The question is at which strain along [0001] under uniaxial stress the Debye temperature of GeC (R-3m) reaches 691.6 K, within 0.8 K. Calculations with PBEsol in Quantum ESPRESSO 7.5 answer it. Calculations are available only at -1.2, 0, +1.2 and +2.4 %, so the answer must be chosen from these settings.

A first calculation at 0 % yields 686.7 K. The value is too low so far, and the direction of change is not yet known, so +1.2 % is tried next. The result is 681.2 K. A straight line through the two latest results gives about -1.1 % for the target. The nearest available setting, -1.2 %, yields 691.3 K. The target is reached at -1.2 %, where the value is 691.3 K. In all, three runs were needed.